We sought the pressure at which the minimum direct gap of Se (P3_121) reaches 1.25 eV within 0.04 eV, using PBE calculations in the unnamed plane-wave code. Calculations are available only at the following settings: 0, 0.3, 0.7, 1.5 and 3 GPa.

The search started at 0.7 GPa with a result of 0.93 eV.

This is too low, and since the direction of change is not yet known, a second run was made at 0.3 GPa. It gives 1.08 eV.

A straight line through the last two runs reaches the target at about −0.15 GPa. The nearest available setting, 0 GPa, gives 1.23 eV.

This lies within the tolerance of the target value, and the search therefore stops here.